### Searching point defects in crystals that contain scandium for a given change in volume per atom

There are 15 candidates, all point defects in crystals that contain scandium. The goal is a change in volume per atom of -1.335 %, with a tolerance of 0.200 %. Calculations use PET-OMat-S+D3(BJ) in UPET, one crystal at a time. Earlier calculations give the distance to the site's neighbours of each candidate:

| candidate | crystal structure | defect | mean distance to neighbours (Å) |
|---|---|---|---|
| YScO3 | R3c | 16.7% Cl | 2.74 |
| ScAlIn2O6 | P-6m2 | F-doped, cell of 30 atoms | 2.14 |
| YSc2InN4 | Pmmm | Ga-doped, cell of 32 atoms | 2.22 |
| Sc4InN5 | Immm | 25% Hf | 2.23 |
| Sc2GaIn2N5 | R3m | 20% C | 2.32 |
| ScAl2InN4 | I-4 | Sn-doped, cell of 32 atoms | 2.10 |
| YSc3InN5 | I4mm | Ge-doped, cell of 50 atoms | 2.53 |
| Sc4Al3N7 | Immm | 14.3% C | 2.15 |
| ScAlGa2N4 | P-42m | 6.25% C | 2.01 |
| Sc2SO2 | P6_3/mmc | 8.33% Ti | 2.04 |
| ScTaO4 | P2/c | C-doped, cell of 24 atoms | 2.18 |
| ScGaO3 | R3c | 25% Sn | 2.20 |
| Y6ScInN8 | P2/m | 6.25% C | 2.44 |
| ScNbO4 | P2/c | Ge-doped, cell of 48 atoms | 1.95 |
| SrSc2O4 | Cmcm | Lu-doped, cell of 42 atoms | 2.21 |

The choice is guided by earlier results for point defects in crystals that contain scandium. There, a larger distance to the site's neighbours usually means a larger change in volume per atom. Candidate one is Sc2SO2 with 8.33% Ti. Result: -0.955 %. Too high. ScAlGa2N4 with 6.25% C, with a smaller distance to the site's neighbours of 2.01 Å, comes next. It yields 0.782 %. The rule of thumb fails for ScAlGa2N4 with 6.25% C. The result moved away from the target. The distance to the site's neighbours is only a partial guide. To lower the result, a candidate with a smaller distance to the site's neighbours is selected, namely Ge-doped ScNbO4 (1.95 Å). It yields -1.242 %. Ge-doped ScNbO4 meets the target with -1.242 %. The search took three runs.